## Finding the right share of S replaced by Te for a target lattice parameter c of Zn4SeS3 (Amm2)

Using PBEsol in VASP, we search for the share of S replaced by Te that gives Zn4SeS3 (Amm2) a lattice parameter c of 11.9132 Å, within a tolerance of 0.0500 Å. Only the settings 0, 33.3, 66.7 and 100 % can actually be computed here.

A first run at 33.3 % comes out at 11.2144 Å. This lies below the target. To see which way the value moves, we run at 0 % as well and get 10.8574 Å. The last two runs, joined by a straight line, point to roughly 98 %. We take 100 %, the nearest option, which gives 11.9186 Å. That meets the target, so we stop after three runs.